Target: a volume per atom of 11.155 Å³ ± 0.020 Å³ for Ta2Nb3VC6 (C2/m). Parameter varied: biaxial strain in the (100) plane. Method: r2SCAN, VASP. The protocol allows calculations at 0, +0.75, +1.5 and +2.25 % and at no intermediate or further settings.

First setting: 0 %. Result: 10.898 Å³. At this stage the result is too low, and stretching a crystal usually gives it more volume. Setting +1.5 % is therefore run next. It gives 11.163 Å³. The result agrees with the target of 11.155 Å³ to within the tolerance, so the search is complete after two runs.